The question for Se (P3_221) is at which biaxial strain in the (0001) plane its band gap reaches 1.068 eV, within 0.008 eV. We answer it with r2SCAN+D3(BJ) calculations in GPAW 26.7.0. The available settings are -1, -0.5, 0, +0.5 and +1 %, and any answer must come from this list.

The search begins at +1 %, with a result of 1.141 eV. The first run already used the setting at the end of the range, and its value came out too high. Only settings on one side remain, so the next run used +0.5 %, which gave 1.103 eV. A linear estimate from the two most recent runs gives about +0.04 %. The nearest available setting is 0 %, which yields 1.065 eV. This lies close enough to the target value of 1.068 eV, so no further runs are needed.